At what pressure does the lattice parameter c of Ta3Ru5W2 (P2/m) come to 7.49 Å, within 0.01 Å? Calculations with PET-OMat-S in UPET provide the answer. I could run the calculations only at the following settings: 0, 4, 8, 12 and 16 GPa.

I began at 0 GPa, which gave 7.56 Å.

The last result was too high, and because pressure usually shortens the lattice parameters, the following run used 8 GPa. It returned 7.49 Å. This falls within the tolerance, and the search was complete.